For MgNi3C (Pm-3m) we set out to find the biaxial strain in the (001) plane at which its density reaches 6.78 g/cm³, within 0.02 g/cm³, by calculation with PBEsol in the unnamed plane-wave code. The set of settings we were able to run comprises -3, -2, -1 and 0 % and nothing else.

At 0 %, the first calculation returned 6.57 g/cm³.
Since stretching a crystal usually lowers its density, and the value found so far was too low, the search shifted to −1 %, where the result was 6.66 g/cm³.
Drawing a straight line through the two most recent results puts the target near −2.3 %. We therefore chose −2 %, which is as close as the settings allow, and found 6.75 g/cm³.
The value moved toward the target but did not reach it, so we pushed on to −3 % and obtained 6.84 g/cm³.
With the neighbouring settings −3 % and −2 % bracketing the target of 6.78 g/cm³ but neither result within the tolerance, the search concluded without success. Of the two, −2 % came nearest, at 6.75 g/cm³. Linear interpolation between them gives an estimate of about −2.3 %.